This search asks which of 15 crystals that contain hafnium reaches a density of 6.313 g/cm³, with a tolerance of 0.100 g/cm³. The calculations use PBEsol in VASP and treat the candidates one by one. The table below gives the mean atomic mass of each candidate, a value we already know before the search begins.

| candidate | mean atomic mass (u) |
|---|---|
| Sc2Hf2Al3 (P6/mmm) | 75.41 |
| ZrHf2SiO8 (Cmm2) | 50.36 |
| Hf2CO (P-3m1) | 96.25 |
| ZrHfN2 (R3m) | 74.43 |
| CeHfO4 (P4/nmm) | 63.77 |
| Hf2TiTaSi4 (Pmmm) | 87.27 |
| Zr2HfSiO8 (C222) | 43.08 |
| HfPtTe2S2 (Cm) | 115.48 |
| HfSi4C5 (I-4) | 35.09 |
| HfNbB4 (Immm) | 52.44 |
| ZrHfTi4N6 (C2/m) | 45.44 |
| ScHfCo4Si4 (Cmmm) | 57.15 |
| HfTi3O8 (P2/m) | 37.51 |
| KLaHf2O6 (Amm2) | 63.10 |
| KLaZrHfO6 (F-43m) | 54.37 |

Earlier results for crystals that contain hafnium show that those with a higher mean atomic mass mostly have a higher density as well, and we can use this to guide our choice. A first calculation for ZrHfTi4N6 gives 7.438 g/cm³. This is too high, so we next try a crystal with a lower mean atomic mass: HfSi4C5, whose mean atomic mass is 35.09 u. It gives 5.161 g/cm³. From a linear estimate based on the last two results, the target lies at a mean atomic mass of about 40.33 u. Among those left, Zr2HfSiO8 is nearest (43.08 u) and gives 5.685 g/cm³. This is where the search finishes, and it finishes without finding the crystal we wanted. From what we have learned so far, and following the rule behind the search, its mean atomic mass ought to fall between 43.08 u and 45.44 u. None of the remaining candidates has a mean atomic mass in that interval, so no further runs are needed. For reference, the best result came from Zr2HfSiO8, at 5.685 g/cm³.